Question: for which biaxial strain in the (0001) plane is the density of CsLaS2 (R-3m) equal to 4.38 g/cm³, within 0.01 g/cm³? I settle it with calculations at the PET-OMAD-S level in UPET. For the calculations, I am limited to 0, +1, +2 and +3 %.

My first calculation is at 0 %, and the result is 4.44 g/cm³. +2 % is the next setting I try, because the value is too high and stretching a crystal usually lowers its density. It yields 4.32 g/cm³.

The straight line through the last two runs crosses the target at about +1.0 %. I therefore calculate at +1 %, the nearest setting, which yields 4.38 g/cm³. This satisfies the tolerance, so no further run is needed.

The following table gathers the runs in sequence, from the first to the last.

| strain (%) | density (g/cm³) |
|---|---|
| 0 | 4.44 |
| 2 | 4.32 |
| 1 | 4.38 |